Calculations with UPET, using PET-OMat-S, are performed candidate by candidate in order to find which of 10 crystals that contain platinum has a mean nearest-neighbour distance of 2.7257 Å, within 0.0100 Å. The following table lists the known mean atomic mass of all candidates.

\begin{tabular}{lrr}
\hline
candidate & structure & mean atomic mass (u) \\
\hline
FePt3 & C2/m & 160 \\
NiPtSi4 & R-3m & 61 \\
MnFe3Pd2Pt2 & P4mm & 103 \\
CaLiZr2Pt12 & I4/mmm & 161 \\
CoNi3PdPt3 & Pmm2 & 116 \\
Ni2PtIrSi2 & P3m1 & 93 \\
DyFePt4 & P-6m2 & 166 \\
Co7Pt & Fm-3m & 76 \\
CoNi2Cu2Pt & P3m1 & 83 \\
FeNi2Pt3 & P2/m & 126 \\
\hline
\end{tabular}

Among crystals that contain platinum, a higher mean atomic mass has generally gone together with a larger mean nearest-neighbour distance in earlier results. The search makes use of this.

We begin with MnFe3Pd2Pt2, which gives 2.6896 Å. The next candidate, CoNi3PdPt3, has a higher mean atomic mass, namely 116 u, since the last result was too low. Its value is 2.5987 Å. With CoNi3PdPt3, the value has moved in the wrong direction, so factors other than the mean atomic mass must play a part. The search goes on. As the result falls short of the target, the next candidate should have a higher mean atomic mass. FePt3, with 160 u, yields 2.6798 Å. To raise the result, a candidate with a higher mean atomic mass is needed, and DyFePt4 (166 u) is calculated next, giving 2.7217 Å. This is the crystal that was sought, and the search ends after four runs.